Selecting a crystal with a target electron affinity from films with (110) faces

This section seeks, among 11 films with (110) faces, a crystal whose electron affinity equals 2.315 eV to within 0.100 eV, with each candidate calculated in turn using PBEsol as implemented in ABINIT.

The table below gives the band gap of the candidates, taken from earlier calculations.

| candidate | crystal structure | film | band gap (eV) |
|---|---|---|---|
| LiVF4(110) | I4_1/a | 6.9 Å | 0.717 |
| CdSe(110) | zinc blende | 8.6 Å | 1.341 |
| NaBr(110) | rock salt | 8.4 Å | 3.708 |
| MgTe(110) | – | 12 Å, Te at the surface | 0.529 |
| CsI(110) | rock salt | 5.4 Å | 3.842 |
| LuVO4(110) | I4_1/amd | 7.4 Å | 2.636 |
| ScAuSn(110) | half-Heusler | 4.5 Å | 0.327 |
| RbH(110) | rock salt | 8.4 Å | 2.269 |
| CaS(110) | rock salt | 10.0 Å | 1.868 |
| RbBr(110) | rock salt | 9.7 Å | 3.827 |
| BaTiS4(110) | C2/c | 12.7 Å | 1.283 |

Earlier results for films with (110) faces show that those with a larger band gap mostly have a smaller electron affinity, and this trend guides the choice of candidates.

The search begins with CdSe(110), whose electron affinity comes out as 4.367 eV.

Since this is too high, a crystal with a larger band gap is taken next: NaBr(110), with a band gap of 3.708 eV, which gives 2.343 eV.

This crystal thus meets the target of 2.315 eV, which concludes the search.